Selection by refractive index within crystals that contain potassium

Which of 12 crystals that contain potassium has a refractive index of 2.482, to within 0.050? To answer this, candidates are calculated one after another with PBEsol, using VASP 6.6.1.

Earlier calculations provide the band gap for every candidate, as set out in the following table.

```
candidate,structure,band gap (eV)
KTi2BiO6,I-42m,2.1
KNa2AsO4,I-42m,3.5
KLiZnTe2,I-4m2,1.5
KBr,rock salt,4.3
KMgP,P4/nmm,1.7
K3As5O9,P31m,2.9
KMgSb,P4/nmm,1.3
K4H3F,Pm-3m,3.3
KTaO3,Cmmm,2.1
CsKMgSe2,P-4m2,1.5
K3CdH5,I4/mcm,3.3
KGaGeO4,P6_3,3.2
```

The choice among the candidates draws on earlier results for crystals that contain potassium, in which those with a larger band gap mostly have a lower refractive index. The first candidate is KGaGeO4, whose refractive index comes out as 1.705. Since the value falls short of the target, the next candidate was chosen with a smaller band gap. This is KLiZnTe2, at 1.5 eV, and the result was 2.529. As this agrees with the target of 2.482, the crystal in question is the one sought, found after two runs.